At which strain along a shortest lattice vector under uniaxial stress does the band gap of SnO (single layer) reach 3.012 eV, within 0.006 eV? Answered by PBE calculations in GPAW 26.7.0. Choice of setting is restricted to 0, +1.2, +2.4 and +4.8 %.

At 0 % the result is 3.028 eV.

Value too high at the extreme setting of the first run. That leaves settings on one side only. Next: +1.2 %, giving 3.014 eV. This is within tolerance, and the search ends after two runs.